Which of 8 crystals of space group P-4m2 has a refractive index of 2.30, to within 0.02? To answer this, the refractive index is calculated candidate by candidate with PBEsol, using the unnamed code.

The table below gives, for each candidate, the minimum direct gap obtained in earlier calculations.

| candidate | minimum direct gap (eV) |
|---|---|
| Sr2CdSe2F2 | 1.897 |
| Ca2CdSe2F2 | 1.976 |
| Ba2CdSe2F2 | 1.894 |
| Hf3TiO8 | 2.333 |
| Hf3SnO8 | 2.598 |
| ZrTiCo2P2 | 1.518 |
| LiAl3As2Se2 | 1.765 |
| Sc3AgAs2Se2 | 1.352 |

Earlier results for crystals of space group P-4m2 show that those with a larger minimum direct gap mostly have a lower refractive index, and this guides the choice of the next candidate.

As the first candidate we take Sc3AgAs2Se2. Its refractive index comes out at 2.87.

Because the last result is too high, we move to LiAl3As2Se2, whose minimum direct gap of 1.765 eV is larger. The calculation yields 2.64.

From the last two results on a straight line, the target lies at about 2.376 eV in minimum direct gap. The run on Hf3TiO8 (2.333 eV) gives 2.45.

To bring the value down toward the target, a crystal with a larger minimum direct gap is chosen next: Hf3SnO8, at 2.598 eV, which gives 2.29.

The crystal therefore matches the target within the tolerance and is the one the search was looking for.